Using SIESTA 5.4.2 with LDA, candidates among 12 crystals that contain nitrogen are calculated one by one until one has a minimum direct gap of 1.86 eV, within 0.08 eV. Before these calculations, all structures had been relaxed using PBE+D3(BJ). Listed below is the mean atomic mass of every candidate, known in advance.

| candidate | mean atomic mass (u) |
|---|---|
| ScB5N6 (P-62m) | 15 |
| Al2InBN4 (Amm2) | 29 |
| InB7N8 (Imm2) | 19 |
| Al2InB3N6 (Amm2) | 24 |
| Ga3AlN4 (Imm2) | 37 |
| Zr2TiSnN4Cl4 (Fmm2) | 46 |
| InAlN2 (P-6m2) | 42 |
| AlB7N8 (Pmm2) | 13 |
| SiPbN2 (P3m1) | 66 |
| ScB5N6 (R32) | 15 |
| Ti2BrN2Cl (Pmm2) | 40 |
| AlB7N8 (Cm) | 13 |

For crystals that contain nitrogen, earlier results link a higher mean atomic mass with a smaller minimum direct gap in most cases. Candidates are picked with this in mind. The first calculation, for ScB5N6 (P-62m), gives 2.40 eV. To bring the value down, Al2InB3N6 is chosen (mean atomic mass 24 u, higher). Result: 1.85 eV. It meets the target of 1.86 eV. This is the crystal sought.